At which share of Ba replaced by Sr does the formation energy of Ba3Sc2S6 (I4/mmm) reach -2.341 eV/atom, within 0.006 eV/atom? PET-MAD-S 1.6 calculations in UPET answer this. Calculations are available only at 0, 33.3, 66.7 and 100 %.

The search starts at 0 %, which gives -2.395 eV/atom. Since the first run sat at the edge of the available settings and fell short of the target, the search can move in one direction only. 66.7 % comes next and yields -2.323 eV/atom. With the target bracketed by 0 % and 66.7 %, the next setting is 33.3 %, which yields -2.343 eV/atom. This is within the tolerance, so the search ends. An interpolation between runs puts the setting for exactly -2.341 eV/atom near 36.6 %.